For Zn4CdSe2S3 (R3m), we search for the share of S replaced by Te that gives a lattice parameter a of 7.200 Å within 0.020 Å, calculating each setting with LDA in GPAW. Keep in mind that calculations are available only at 0, 16.7, 50, 83.3 and 100 %, so the answer has to be one of these settings.

Starting at 83.3 %, we find 7.116 Å. The result falls short of the target. A second point is needed to see the trend, and at 16.7 % we find 6.783 Å.

Moving away from the target tells us to reverse. A run at 100 % yields 7.189 Å. This meets the target of 7.200 Å within the tolerance, so no further runs are needed.